Calculations with LDA in FLEUR MaX-R8.1 are used to find the share of Ge replaced by Ga at which the density of states near the Fermi level of Ni3Ge (Cu3Au type) equals 1.174 states/eV per atom to within 0.030 states/eV per atom. Before these calculations, all structures were relaxed with r2SCAN. Within this work, runs are possible at 0, 33.3, 66.7 and 100 % and at no other settings.

First, 66.7 % is tried, giving 1.079 states/eV per atom.

This is too low, and a single run does not show which way to go, so a second run is made at 100 %. It gives 1.194 states/eV per atom.

This is within the tolerance, so the search ends here.